The aim is a band gap of 2.53 eV for Zn2AlAgSe4 (I-42m), within 0.05 eV, by changing the share of Se replaced by S. Each setting was calculated with evGW0@PBEsol, using VASP. Before these calculations, the structures were relaxed with r2SCAN, which is a different method from the one used for the values here. Keep in mind that we can only run the calculations at 0, 25, 50, 75 and 100 %, so the answer has to be one of those settings.

The first run, at 0 %, gives 2.29 eV. Starting at an extreme setting has a useful consequence here: the value was too low, so every remaining candidate lies on the same side. The next run used 25 % and returned 2.50 eV. This result is within the tolerance, which ends the search.